The task is to identify which of 8 crystals of space group I-4 that contain nitrogen has a band gap of 2.57 eV, within 0.09 eV. The band gap is calculated with r2SCAN in VASP 6.6.1, one candidate at a time. Structural relaxation was carried out beforehand with a different method, PBEsol. For all candidates, the mean atomic mass is available in advance, as shown below.

```
candidate,mean atomic mass (u)
MgGa2GeN4,37
MgIn2GeN4,48
Si5PbN8,33
KH2N,14
LiH2N,6
SiGe5N8,36
Si2GeSnN4,38
MgAl2GeN4,26
```

The choice of candidates is guided by earlier results for crystals of space group I-4 that contain nitrogen, in which a higher mean atomic mass mostly accompanies a smaller band gap.

The search begins with LiH2N, which gives 3.94 eV.

The value is above the target. A higher mean atomic mass is therefore sought, and MgAl2GeN4 (26 u) is calculated next, giving 3.62 eV.

Since the result is too high, the search moves to a higher mean atomic mass. The candidate Si2GeSnN4, whose mean atomic mass is 38 u, gives 0.00 eV.

According to a linear estimate based on the last two results, the target corresponds to a mean atomic mass of about 29 u. Si5PbN8, at 33 u, is the closest candidate remaining and gives 2.54 eV.

It is thus the crystal that was sought, and the search ends here.